On the pressure at which TiH2 (fluorite) attains a set mean nearest-neighbour distance

The pressure is to be found at which TiH2 (fluorite) has a mean nearest-neighbour distance of 1.889 Å, within 0.002 Å. Calculations are done with PET-OMat-S in UPET. Runs are restricted to the settings 0, 3, 6 and 9 GPa.

The search begins at 0 GPa, which gives 1.917 Å.

So far the result is too high. It is known that pressure usually brings the atoms closer together. The next setting was therefore 6 GPa, which gave 1.888 Å.

This is within the tolerance of the target, and the search ends.

By interpolation, the exact target of 1.889 Å corresponds to about 5.79 GPa.